Finding the biaxial strain in the (0001) plane that gives BN (P6_3/mmc) the wanted volume per atom

To find out at which biaxial strain in the (0001) plane the volume per atom of BN (P6_3/mmc) equals 8.184 Å³ within 0.040 Å³, a series of LDA runs was made in GPAW. Keep in mind that results exist only at -2.4, -1.2, 0, +1.2 and +2.4 %.

At 0 %, the first result is 8.549 Å³.

So far the result is too high. We know that stretching a crystal usually gives it more volume, so the search moves to -2.4 %. That run gives 8.166 Å³. This lands within the tolerance around the target of 8.184 Å³, so no further runs are needed.